The search looks for the strain along [001] under uniaxial stress that brings the mean nearest-neighbour distance of Ba2TaBiO6 (C2/m) to 2.1644 Å within 0.0005 Å, using PBEsol calculations in VASP. Calculations can be run at -0.75, 0, +0.75 and +1.5 % and at no other settings.

The search starts at 0 % with a result of 2.1612 Å.

The current value is too low. Since stretching a crystal usually moves its atoms apart, the next run uses +1.5 %, which gives 2.1671 Å.

Drawing a straight line through the last two runs puts the target at about +0.81 %. The run at +0.75 %, nearest to it, gives 2.1643 Å.

That is close enough to 2.1644 Å, and no further runs are made.